## Searching crystals that contain silver for a target mean nearest-neighbour distance

The aim is to identify one of 13 crystals that contain silver with a mean nearest-neighbour distance of 2.97 Å, accurate to 0.04 Å, and PET-OMat-S calculations in UPET are carried out candidate by candidate. Each candidate's mean atomic mass, known from the outset, is collected in the table that follows.

| candidate | structure | mean atomic mass (u) |
|---|---|---|
| K2FeAgF6 | Fm-3m | 35.6 |
| Rb2AgBiBr6 | Fm-3m | 96.7 |
| CaAgAs | P-62m | 74.3 |
| In2Ag9Sn | P-3m1 | 109.9 |
| AgPSe | Pnma | 72.6 |
| Ag2F | CdI2 type | 78.2 |
| Ta2CuAgO6 | R32 | 62.9 |
| FeAgSeO | R3m | 64.7 |
| AlAg | I4_1/amd | 67.4 |
| Rb3Ag2AuC6N6 | P-1 | 45.8 |
| AlAg | NiAs type | 67.4 |
| LiFe2AgO4 | P2/m | 36.3 |
| AgCl | CsCl type | 71.7 |

Among crystals that contain silver, earlier results indicate that a higher mean atomic mass mostly goes together with a larger mean nearest-neighbour distance, which served as a guide in selecting the next candidate.

1. The search starts with Ta2CuAgO6, for which the calculation gives 2.05 Å.
2. As the result falls short of the target, the search turns to a crystal with a higher mean atomic mass, namely In2Ag9Sn (109.9 u), and obtains 2.99 Å.

As this result meets the target within the tolerance, this crystal is the one being looked for, and the search was complete after two runs.